Setting the mean nearest-neighbour distance of In2TeS (Ima2) by adjusting the pressure

The target is a mean nearest-neighbour distance of 2.830 Å for In2TeS (Ima2), with a tolerance of 0.002 Å, and the setting to be varied is the pressure. The calculations are done with PBE in CP2K. Runs can be carried out only at 0, 1, 2, 3 and 4 GPa, so the answer has to be found among these settings.

As a starting point, a run at 2 GPa yields 2.821 Å. So far the value is too low. Since pressure usually brings the atoms closer together, the next setting should lie on the side that corrects this, and 0 GPa was chosen. It gave 2.843 Å. A straight line through the last two results reaches the target at about 1.2 GPa. The nearest available setting is 1 GPa, which gives 2.831 Å. This is within the tolerance, and the search ends here after three runs.